Finding the strain along a shortest lattice vector under uniaxial stress at which WMoTeSeS2 (single layer) reaches a chosen mean nearest-neighbour distance

Our question concerns WMoTeSeS2 (single layer): what strain along a shortest lattice vector under uniaxial stress brings its mean nearest-neighbour distance to 2.475 Å, give or take 0.001 Å? To find out, we run Stillinger-Weber calculations in LAMMPS 22 Jul 2025. The set of possible settings is fixed: runs can be made at -0.8, 0, +0.8 and +1.6 %, but not at any other value.

Our first run is at +0.8 %, and it comes out at 2.478 Å. Since the value is too high and stretching a crystal usually moves its atoms apart, there is no need to test settings on the other side. The next run, at -0.8 %, produces 2.471 Å.

The linear estimate based on the last two runs is about +0.11 %. Since 0 % is the nearest setting we have, we run there and find 2.475 Å. Since the value now falls within the tolerance, no further runs are needed, and the search finishes after three runs.